The question was at which biaxial strain in the (001) plane the mean nearest-neighbour distance of Si3SnO8 (P2/m) comes to 1.796 Å, within 0.001 Å. We answered it with rigid-ion Morse calculations in LAMMPS. Calculations are available only at -1.6, -0.8, 0, +0.8 and +1.6 %.

The starting point was 0 %, which gave 1.794 Å. The result fell short of the target. A second run at -1.6 % was needed to see which way to move, and it gave 1.799 Å. The last two runs define a straight line that meets the target at roughly -0.64 %. The nearest setting we could use was -0.8 %, and it gave 1.796 Å. This meets the tolerance. In total, the search required three runs.

The table that follows reports each run in the order of calculation.

```
strain (%)	mean nearest-neighbour distance (Å)
0	1.794
-1.6	1.799
-0.8	1.796
```